# Adjusting pressure to reach a target basal-plane thermal expansion coefficient at 300 K in BeO (wurtzite)

For BeO (wurtzite), the pressure is varied until the basal-plane thermal expansion coefficient at 300 K comes to 5.2 ×10⁻⁶/K within 0.1 ×10⁻⁶/K, with each run calculated by PET-OMAD-S in UPET. We can run the calculations at 0, 3, 6 and 12 GPa, and at no other settings.

A first run at 0 GPa comes out at 5.9 ×10⁻⁶/K.

Starting from an end setting gave a result that is too high. The search therefore proceeds in the one direction left open, to 6 GPa, where the result is 5.2 ×10⁻⁶/K.

Here the result falls within the tolerance around the target 5.2 ×10⁻⁶/K, and the search ends.